Choice of biaxial strain in the (001) plane for a target in-plane stress in Na2S (antifluorite)

We look for the biaxial strain in the (001) plane at which Na2S (antifluorite) has an in-plane stress of -0.748 GPa, within 0.100 GPa. The runs use r2SCAN+D4 in VASP 6.6.1. The calculations are restricted to the settings -2, -1, +1 and +2 %.

A first calculation at +2 % returns 1.258 GPa. The last result is too high, and more stretching needs more tensile stress. Accordingly, +1 % is tried next. It yields 0.709 GPa.

The linear estimate from the last two runs is about -1.7 %. The next run is at the nearest setting, -2 %, and gives -1.377 GPa. Fitting a straight line to the last two runs gives roughly -1.1 %. The closest setting is -1 %, where the value is -0.759 GPa. The deviation from the target -0.748 GPa is within the tolerance. The search ends here.

The complete sequence of runs is given in the following table.

```
strain (%)  in-plane stress (GPa)
2                           1.258
1                           0.709
-2                         -1.377
-1                         -0.759
```